Finding a target longitudinal speed of sound among crystals that contain phosphorus

Question for this entry: which of the 12 crystals that contain phosphorus reaches a longitudinal speed of sound of 4.286 km/s (within 0.080 km/s)? Each candidate gets its own PET-OMat-S calculation in UPET.

The volume per atom for every candidate is known from previous runs. Here they are:

```
candidate,structure,volume per atom (Å³)
AlTlAsP,R3m,25.773
Ga3B2P5,R3m,16.996
In2AsP,P-4m2,28.017
BaHfPCl,R3m,25.428
In6PN5,P3m1,17.550
Al4In2As5P,Cm,24.847
Ga3InP4,P3m1,22.242
Al3GaB2As5P,Cm,19.580
Al4As3P,R3m,22.847
GaIn2P3,P3m1,24.579
CdGePN,P3m1,18.759
TaWMoP3,P3m1,14.988
```

Earlier results for crystals that contain phosphorus show that those with a larger volume per atom mostly have a lower longitudinal speed of sound. I use this to choose the next candidate. The first candidate is TaWMoP3, and its longitudinal speed of sound comes out as 6.215 km/s. The result is above the target, so I picked Al4As3P, with a larger volume per atom of 22.847 Å³. Result: 6.161 km/s. To bring the value down I chose In2AsP, whose volume per atom of 28.017 Å³ is larger. Its result is 4.274 km/s. This is within tolerance, so the search ends here after three runs.